I want to know at which pressure the lattice parameter c of La2NiSiS6 (P4/mmm) reaches 9.0180 Å, within 0.0200 Å. I answer this with PBEsol calculations in the unnamed code. The available runs cover 0, 5, 10 and 15 GPa and nothing in between.

My first calculation is at 15 GPa. It gives 8.6763 Å. With the value too low, I used what is known from physics: pressure usually shortens the lattice parameters. That pointed me to 5 GPa, and the run gave 8.8885 Å.

From a straight line through the last two runs I expect the target near −1.1 GPa, so I go to 0 GPa, the closest available. The result is 9.0312 Å. That is close enough, so no further runs were needed.